Using r2SCAN in the unnamed plane-wave code, we searched for the strain along [1-100] under uniaxial stress giving a volume per atom of 11.294 Å³ for ZnSnO3 (R3c), to within 0.009 Å³. The available runs covered 0, +1.5, +3 and +4.5 % and no other settings.

The first run, at 0 %, gave 11.240 Å³. +3 % came next and gave 11.356 Å³. It was chosen because the value had been too low and stretching a crystal usually gives it more volume. From a straight line through the last two points, the target lay at about +1.4 %. The run at +1.5 %, the nearest setting, gave 11.298 Å³. It was within the tolerance, so the search stopped there.